Which of 10 films with (110) faces has an electron affinity of 3.285 eV, within 0.080 eV, is settled here by calculating the candidates one after another with vdW-DF-cx in SIESTA 5.4.2. The table below lists the band gap of each candidate, taken from earlier calculations.

| candidate | crystal structure | film | band gap (eV) |
|---|---|---|---|
| CaTe(110) | – | 9 Å, Ca at the surface | 1.804 |
| GaBi(110) | zinc blende | 4.5 Å | 0.662 |
| AgCl(110) | – | 10 Å, Ag at the surface | 0.991 |
| LiAlF4(110) | P-43m | 5.9 Å | 6.751 |
| SiGe(110) | zinc blende | 7.9 Å, H-capped | 1.333 |
| ZnSnP2(110) | I-42d | 7.9 Å | 0.664 |
| Cu2Ag3Cl5(110) | – | 10 Å, Cu at the surface | 0.754 |
| CaMgTe2(110) | – | 9 Å, Mg at the surface | 0.868 |
| Si(110) | diamond | 11.5 Å, H-capped | 0.970 |
| Li2O(110) | antifluorite | 13.1 Å | 3.617 |

As earlier results for films with (110) faces show, those with a larger band gap tend to have a smaller electron affinity, which serves as a guide in choosing candidates. With GaBi(110) as the first candidate, the result is 3.573 eV. The result is too high, so the next candidate should have a larger band gap: SiGe(110), at 1.333 eV, which gives 3.276 eV. Since the result is close enough to the target of 3.285 eV, this is the crystal sought, found after two runs.